Finding a crystal with a wanted Debye temperature among crystals of space group Cmmm

Using MACE-MPA-0 in MACE 0.3.16, we will calculate the Debye temperature of 11 crystals of space group Cmmm one by one until we find one at 304.10 K, allowing a deviation of 10.00 K. Before we start, let's look at the mean nearest-neighbour distance of each candidate, as found in earlier calculations.

| candidate | mean nearest-neighbour distance (Å) |
|---|---|
| TaMo | 2.7469 |
| MgSb2O6 | 1.9765 |
| Ba2SrZr2SnO9 | 2.2599 |
| TaAlCo | 2.6608 |
| MgBi2O6 | 2.1186 |
| LaCo3Ni2 | 2.4898 |
| Ni3Ag | 2.6089 |
| BaSr2Hf3O9 | 2.2405 |
| LuWO4 | 2.0314 |
| VGeO4 | 1.9271 |
| MgAs2O6 | 1.8361 |

What do earlier results for crystals of space group Cmmm tell us? Mostly, a larger mean nearest-neighbour distance goes together with a lower Debye temperature, and we will let this guide the choice.

First on the list is LuWO4, which gives a Debye temperature of 414.15 K. Because the result is too high, we choose Ba2SrZr2SnO9, whose mean nearest-neighbour distance of 2.2599 Å is larger. Its result is 468.38 K. This time the rule of thumb did not hold: Ba2SrZr2SnO9 took us further from the target. Clearly the mean nearest-neighbour distance is not the only factor, so we go on. Because the result is too high, we choose TaAlCo, whose mean nearest-neighbour distance of 2.6608 Å is larger. Its result is 305.32 K. Here we have found the crystal we wanted, after three runs.